The aim was to find, among 9 crystals that contain magnesium, a crystal with a maximum zone-centre phonon frequency without LO shift of 256.2 cm⁻¹ within 20.0 cm⁻¹. Calculations used PBE in VASP 6.6.1, one candidate after another.

The table below lists the volume per atom of each candidate from earlier calculations.

\begin{tabular}{lrr}
\hline
candidate & structure & volume per atom (Å³) \\
\hline
Ca2Li2Mg2O5 & P-3m1 & 10.855 \\
MgZnSeS & Pmm2 & 23.357 \\
Rb2Mg2BiSb & P4mm & 35.884 \\
MgZn2CdS4 & Pm & 22.249 \\
Mg2SiO4 & I4/mmm & 9.367 \\
K2Mg2BiSb & P4mm & 33.529 \\
BaMgTi2O6 & Pmm2 & 14.251 \\
Mg2CuAsP & P3m1 & 18.658 \\
Mg2HfGeO6 & R3 & 10.847 \\
\hline
\end{tabular}

Among crystals that contain magnesium, a larger volume per atom mostly goes with a lower maximum zone-centre phonon frequency without LO shift, according to earlier results. This trend guided the search. The first candidate is BaMgTi2O6. Its maximum zone-centre phonon frequency without LO shift is 790.1 cm⁻¹. The value is too high. The next candidate, Rb2Mg2BiSb, has a larger volume per atom of 35.884 Å³ and gives 243.3 cm⁻¹. This is the crystal that was sought.